We want to find the share of Pt replaced by Pd at which PtS (P4_2/mmc) has a longitudinal speed of sound of 4.47 km/s, give or take 0.04 km/s. To find it, we run PBEsol in VASP. The set of possible runs is limited to 0, 25, 75 and 100 %.

Starting at 25 %, the result is 4.40 km/s. We're below the target, and from one run we can't see which way to go. The next run, at 75 %, gives 4.59 km/s. Neither 25 % nor 75 % gives a result within the tolerance of the goal, even though 4.47 km/s lies between them and they are neighbours. The closer one is 25 %, which gives 4.40 km/s. Interpolating linearly between the two results, we would expect to reach the target at about 43 %.